The question here is which share of Al replaced by In gives AlCuO2 (R-3m) a mean nearest-neighbour distance of 1.8830 Å, to within 0.0020 Å. Calculations with PET-OMAD-S, run in UPET 0.3.1, are used to answer it. Calculations are available only at the following settings: 0, 33.3, 66.7 and 100 %.

The first run, at 66.7 %, gives 1.8970 Å. The value lies above the target, and a single point does not tell the direction, so we try 100 % next and obtain 1.9123 Å. The last two runs, joined by a straight line, point to roughly 36 %. The closest setting that can be used is 33.3 %, and it yields 1.8826 Å. The result lies close enough to the target of 1.8830 Å, and the search stops after three runs.